**Required biaxial strain in the (001) plane for a given volume per atom of Al4Ga2AsP5 (Cm)**

Goal: find the biaxial strain in the (001) plane that brings the volume per atom of Al4Ga2AsP5 (Cm) to 22.30 Å³ within 0.04 Å³, using GFN1-xTB calculations in tblite 0.8.0. The settings open to me are 0, +1, +2 and +3 %. Nothing in between can be run.

Starting point: 0 %, with a result of 21.80 Å³. It is known that stretching a crystal usually gives it more volume. The value I have is too low, so I stepped to +2 % on the appropriate side and obtained 22.31 Å³. +2 % meets the target with 22.31 Å³, so the search ends after two runs.